### Searching crystals that contain silicon for a target effective hole mass

Which of the 10 crystals that contain silicon reaches an effective hole mass of 2.200 mₑ, within 0.100 mₑ, follows from calculations with PBE in CP2K 2026.2, run for one candidate at a time. The geometries rest on a prior relaxation with r2SCAN, a different method from the one used for the values. Each candidate already has a calculated band gap from earlier work, listed here:

```
candidate      structure  band gap (eV)
SiSn3O8             C2/m            1.2
Hf4Ti2SiGeO16      P-4m2            3.8
ZrSiO4          I4_1/amd            4.6
Zr2SiGeO8           Imm2            2.4
SiGeSnO6              P1            3.1
Si2GeSnS8             P3            0.8
Si11Sn                C2            0.6
MgSiSnO5            Amm2            2.5
SiGeSnTe6             Cc            0.4
SiGeSnS6              Cc            1.8
```

Earlier results for crystals that contain silicon show that those with a larger band gap mostly have a larger effective hole mass. This guides the choice of candidates.

Starting with MgSiSnO5, the search obtains 2.735 mₑ.

That is too high, so the next candidate has a smaller band gap: SiGeSnS6, with a band gap of 1.8 eV. It gives 1.254 mₑ.

A straight line through the last two results reaches the target at a band gap near 2.2 eV. Nearest among those left is Zr2SiGeO8 (2.4 eV), with a result of 1.787 mₑ.

After three runs, the search stops with no crystal found. The results and the guiding rule give the wanted crystal a band gap between 2.4 eV and 2.5 eV, yet none of the untried candidates lies there. Zr2SiGeO8 comes closest, with 1.787 mₑ.